Here we search for the strain along [001] under uniaxial stress that gives Al3Fe5 (Cmmm) a density of 6.464 g/cm³, with a tolerance of 0.005 g/cm³, by running PET-OMat-S calculations in UPET. Runs are available at -1.5, -0.75, 0, +0.75 and +1.5 % and at no other settings.

A first calculation at 0 % yields 6.436 g/cm³.

The result is too low, and stretching a crystal usually lowers its density. Following that, we choose -0.75 % for the next run and obtain 6.462 g/cm³. This is within the tolerance of the target, so the search ends here after two runs.